## The biaxial strain in the (10-10) plane at which TaMoN2 (P6_3/mmc) attains a prescribed strain normal to the plane

We determine the biaxial strain in the (10-10) plane for which the strain normal to the plane of TaMoN2 (P6_3/mmc) comes to -0.865 %, within 0.090 %, by a sequence of calculations with r2SCAN in VASP 6.6.1. At settings other than -1.5, -0.75, +0.75 and +1.5 %, no runs could be done.

The calculation at +0.75 % serves as a starting point and gives -0.425 %. It is known that a crystal that is stretched in a plane usually gets thinner across it. With the current value too high, the search therefore moves to +1.5 %, where the result is -0.818 %. This lies within the tolerance, and the search ends after two runs.